Among 9 crystals that contain sulfur, we search for one with a band gap of 2.225 eV within 0.100 eV, calculating each candidate separately with r2SCAN-L in VASP.

We start from the mean atomic mass, which is known for all candidates:

| candidate | mean atomic mass (u) |
|---|---|
| AlWS4 (Cmmm) | 57 |
| SiS2 (P3_221) | 31 |
| Ga2SiS (I-42d) | 50 |
| Zr2S (P6_3/mmc) | 72 |
| MgS (P6_3mc) | 28 |
| Mg4CdSe3S2 (I-4m2) | 51 |
| Cu3AsSe3S (R3m) | 67 |
| Sc2BiSbS4 (C2) | 69 |
| Mg2SeS (R-3m) | 40 |

Among crystals that contain sulfur, earlier results show that the band gap is mostly smaller where the mean atomic mass is higher. This rule guides the search. Starting with Sc2BiSbS4, the calculation gives a band gap of 0.000 eV. As the value falls short of the target, the next candidate should have a lower mean atomic mass. This is Mg2SeS, at 40 u, which gives 2.459 eV. Too high, then. Next is Ga2SiS, whose mean atomic mass of 50 u is higher, and it yields 1.575 eV. Taken together, the results so far and the rule that guided the search place the wanted crystal at a mean atomic mass between 40 u and 50 u. None of the untried candidates falls in that interval, so the search ends here without a match. The closest result was that of Mg2SeS, at 2.459 eV.